Among 13 crystals that contain oxygen, one with an effective hole mass of 1.462 mₑ, within 0.100 mₑ, was sought. The effective hole mass was calculated for one candidate at a time with the unnamed plane-wave code at the r2SCAN level. Prior to these calculations, the structures were relaxed with PBE. Values of band gap from earlier calculations are collected below for all candidates.

| candidate | band gap (eV) |
|---|---|
| Na4SiGeS4O2 (Cm) | 3.06 |
| ZrTi2Pb3O9 (P4mm) | 2.20 |
| Sr2ZrSnO6 (P4/mmm) | 3.06 |
| Na4SiGeO6 (Cm) | 3.83 |
| ZrTiN2O (Cc) | 1.97 |
| InGaZnO4 (R3m) | 1.58 |
| ZrHfGe2O8 (Cm) | 4.00 |
| ScAuO2 (R-3m) | 2.20 |
| Ca2TaSbO6 (I4/m) | 1.90 |
| ScAgSO (I-4m2) | 0.62 |
| MgZn2Cd3O6 (P3m1) | 0.64 |
| YScAl2O6 (P4/mmm) | 2.15 |
| Ti2SnPbO6 (P4/mmm) | 1.53 |

Since, for crystals that contain oxygen, a larger band gap has mostly been accompanied by a larger effective hole mass in earlier results, candidates are chosen with this in view. The first candidate was MgZn2Cd3O6, for which an effective hole mass of 0.492 mₑ was obtained. Since the last result was too low, a candidate with a larger band gap was taken. For Ti2SnPbO6 (1.53 eV), 0.439 mₑ was obtained. For Ti2SnPbO6, the deviation from the target increased, in contradiction to the rule of thumb. Factors other than the band gap must contribute, and further candidates were considered. A result below the target was obtained, so ScAuO2 was selected, having a larger band gap of 2.20 eV. The calculation gave 0.436 mₑ. Contrary to the rule of thumb, the result for ScAuO2 departed from the target. The band gap alone is thus insufficient as a guide, and the search was continued. A result below the target was obtained, so Sr2ZrSnO6 was selected, having a larger band gap of 3.06 eV. The calculation gave 1.419 mₑ. The target of 1.462 mₑ is thus met within the tolerance, and the search is concluded after four runs.